Adjusting shear strain between [110] and [001] to reach a chosen maximum zone-centre phonon frequency without LO shift in AlNi (CsCl type)

Using VASP 6.6.1 with PBEsol, the search determines the shear strain between [110] and [001] at which the maximum zone-centre phonon frequency without LO shift of AlNi (CsCl type) equals 303.60 cm⁻¹, within a tolerance of 2.00 cm⁻¹. No runs can be made between the listed settings, which are 0, +1.5, +3 and +4.5 %.

At +3 %, the starting point, the result is 325.10 cm⁻¹. Because the result is too high and one run cannot tell which way to go, +1.5 % is tried as a second setting, giving 314.30 cm⁻¹. From the last two points, a linear estimate places the target at roughly 0.0 %. The run at 0 %, the closest setting on offer, returns 303.64 cm⁻¹. The result is within the tolerance, so the workflow accepts it and stops the search.